### Finding the strain along [100] under uniaxial stress at which Be2SeS (I-42d) has a given minimum direct gap

Find the strain along [100] under uniaxial stress for which the minimum direct gap of Be2SeS (I-42d) equals 2.761 eV, within 0.004 eV. The calculations use vdW-DF3-opt1 and run in Quantum ESPRESSO 7.5. Before these calculations, the structures had been relaxed with r2SCAN. A calculation is possible at -0.8, 0, +0.8 and +1.6 %, but at no other setting.

We start at -0.8 %. The result is 2.851 eV. Step 2. The value from the first run is too high. That run used an end setting, so all remaining settings lie on one side of it. We take 0 % next. The result is 2.831 eV. We moved in the right direction but fell short. We go on to +0.8 %. The result is 2.796 eV. By a linear estimate, the target is reached at about +1.60 %. We take +1.6 %, the nearest setting. The run gives 2.762 eV. The target of 2.761 eV is reached within the tolerance. The search ends after four runs.